Which of 17 crystals of space group R3m has an effective electron mass of 0.33 mₑ, within 0.05 mₑ? The effective electron mass is calculated for one candidate at a time, with WC in SIESTA. Earlier calculations give the band gap of each candidate. The table lists them.

| candidate | band gap (eV) |
|---|---|
| Mg2TeSe | 1.7 |
| Zn3CdHgS5 | 0.8 |
| Al2AsP | 1.3 |
| BaTiO3 | 2.2 |
| ScZnAlO4 | 3.3 |
| Zn3CdSeS3 | 1.6 |
| ZnCd4Te4Se | 0.5 |
| CsClO3 | 4.7 |
| SnPbSeS | 0.4 |
| Al2SbAs | 0.5 |
| ZrTiPb2O6 | 2.5 |
| Zn2TeSe | 0.5 |
| WSiSn2O8 | 1.5 |
| CaHfO2F2 | 4.5 |
| Zn2Cd3Te5 | 0.7 |
| Mg3Hg2SeS4 | 0.3 |
| ScZnInO4 | 1.8 |

Earlier results for crystals of space group R3m help here. In these, the effective electron mass is mostly larger when the band gap is larger.

1. First candidate: ZrTiPb2O6. Result: 0.96 mₑ.
2. The value is too high. A smaller band gap should help, so we try Zn2Cd3Te5 (0.7 eV). It gives 0.07 mₑ.
3. A straight line through the last two results puts the target at a band gap of about 1.2 eV. Of those left, Al2AsP comes nearest, with 1.3 eV. It gives 0.31 mₑ.

This is the crystal we were looking for.